The aim was to find which of 11 crystals of space group Pa-3 had a maximum zone-centre phonon frequency without LO shift of 281 cm⁻¹, within 10 cm⁻¹. The maximum zone-centre phonon frequency without LO shift was calculated for one candidate at a time with PBEsol in VASP.

For each candidate, the bulk modulus from earlier calculations is given here.

<table>
<tr><th>candidate</th><th>bulk modulus (GPa)</th></tr>
<tr><td>CoSe2</td><td>129.6</td></tr>
<tr><td>OsS2</td><td>221.4</td></tr>
<tr><td>RuTe2</td><td>130.9</td></tr>
<tr><td>GaAs</td><td>68.1</td></tr>
<tr><td>NiP2</td><td>165.2</td></tr>
<tr><td>AlP</td><td>85.7</td></tr>
<tr><td>RuSe2</td><td>161.2</td></tr>
<tr><td>NiSe2</td><td>111.0</td></tr>
<tr><td>PtAs2</td><td>156.6</td></tr>
<tr><td>RuS2</td><td>197.3</td></tr>
<tr><td>AuSb2</td><td>87.3</td></tr>
</table>

In earlier results for crystals of space group Pa-3, those with a higher bulk modulus mostly also had a higher maximum zone-centre phonon frequency without LO shift, and this trend guided the search.

1. First, CoSe2 was calculated, giving 266 cm⁻¹.
2. Being too low, this pointed to a crystal with a higher bulk modulus. The choice was RuTe2, with 130.9 GPa, and it gave 235 cm⁻¹.
3. For RuTe2, the value moved the wrong way despite the rule of thumb, which showed that the bulk modulus was not the only factor. The search was continued. To raise the value, a higher bulk modulus was needed. PtAs2, with a bulk modulus of 156.6 GPa, came next and gave 281 cm⁻¹.

This crystal satisfied the target within the tolerance, and no further candidates were checked.